For BaTiO3 (P4mm), the strain along [001] under uniaxial stress is sought at which the minimum direct gap equals 2.383 eV within 0.005 eV. The search uses PBE as implemented in VASP 6.6.1. Calculations can be run only at the following settings: -0.8, 0, +0.8 and +1.6 %.

Starting at 0 % yields 2.344 eV.

Since the result falls short of the target and one run alone cannot indicate the direction, a second run at +0.8 % is made. This gives 2.372 eV.

Still short of the target, though heading the right way, so the next run goes on to +1.6 %. The result is 2.399 eV.

No setting meets the tolerance. The target of 2.383 eV lies between the results for the neighbouring settings +0.8 % and +1.6 %, but neither is close enough. The nearer is +0.8 %, at 2.372 eV. A straight line between the two results reaches the target at about +1.13 %.